## The volume per atom of MoB (Cmcm) as a function of biaxial strain in the (100) plane

The aim is to determine at which biaxial strain in the (100) plane the volume per atom of MoB (Cmcm) reaches 10.84 Å³, within 0.02 Å³. This is addressed with calculations at the MACE-MPA-0 level in MACE 0.3.16. Calculations are available only at 0, +1.2, +2.4 and +3.6 %.

A first calculation at 0 % yields 10.39 Å³. The value obtained so far is too low. Since stretching a crystal usually gives it more volume, the next setting is +1.2 %, which gives 10.54 Å³. A straight line through the two most recent results suggests the target near +3.6 %. The closest available setting is at +3.6 %, and there the value is 10.85 Å³. This is within the tolerance of the target, and the search ends here.